### Finding the biaxial strain in its plane that gives ZrHfTiSe6 (single layer) the wanted mean nearest-neighbour distance

Goal: find the biaxial strain in its plane at which ZrHfTiSe6 (single layer) has a mean nearest-neighbour distance of 2.5909 Å, give or take 0.0006 Å. Method: PBEsol in GPAW 26.7.0. The settings we could run are -0.75, 0, +0.75 and +1.5 %. Nothing in between was computed.

The first calculation, at 0 %, gives 2.5862 Å.

The value so far is too low. Since stretching a crystal usually moves its atoms apart, the next run goes to +1.5 %, which gives 2.5964 Å.

Drawing a straight line through the last two results puts the target near +0.69 %. I ran the nearest setting, +0.75 %, and got 2.5912 Å.

Good enough. The search ends here, after three runs in total.